**Dependence of the mean nearest-neighbour distance of Co3InN (Pm-3m) on strain along [111] under uniaxial stress**

The question is at which strain along [111] under uniaxial stress the mean nearest-neighbour distance of Co3InN (Pm-3m) reaches 2.078 Å, within 0.001 Å. Calculations with PBE in VASP answer it. Calculations are available only at -2, -1, 0, +1 and +2 %, so the answer must be chosen from these settings.

The search begins at 0 % with a value of 2.083 Å.

Because stretching a crystal usually moves its atoms apart, a value that is too high calls for a move to -2 %. That setting gives 2.074 Å.

From a linear estimate based on the last two runs, the target should lie near -1.1 %. The run at -1 %, the nearest available setting, gives 2.078 Å.

This agrees with the target of 2.078 Å within the tolerance, so the search ends after three runs.